Target: a lattice parameter a of 6.30 Å for Co4Si3Ge (R3), give or take 0.01 Å. The setting to find is the pressure. Calculations are done with PBE in Quantum ESPRESSO. The available settings are 0, 2.5, 5 and 7.5 GPa. There are no runs at any other setting.

The first run is at 0 GPa and gives 6.32 Å. Current value: too high. The physics says that pressure usually shortens the lattice parameters, so the next setting is 5 GPa, and it yields 6.27 Å.

On a straight line through the last two results, the target sits at about 2.0 GPa. At 2.5 GPa, the nearest setting, we get 6.30 Å. That is close enough to 6.30 Å, within the tolerance, so the search ends after three runs.

The table below repeats each run from the text above, in chronological order.

```
pressure (GPa)  a (Å)
0                6.32
5                6.27
2.5              6.30
```